For Sc6FeSb2 (P-62m), I searched for the share of Sc replaced by Hf that gives a density of 10.9 g/cm³ within 0.4 g/cm³, using calculations with PBE in SIESTA. I could only run the calculations at 0, 16.7, 66.7, 83.3 and 100 %.

I began with a run at 16.7 %, which gave 6.0 g/cm³. With the value too low and only one point so far, I needed a second run to see the trend. At 66.7 % I got 9.7 g/cm³.

From a linear estimate based on the last two runs, the target should be at about 83 %. I ran the closest available setting, 83.3 %, and got 10.8 g/cm³. That is close enough to the target of 10.9 g/cm³, and the search ended after three runs.

For reference, the table gives each of these runs in the sequence I ran them.

```
share replaced (%),density (g/cm³)
16.7,6.0
66.7,9.7
83.3,10.8
```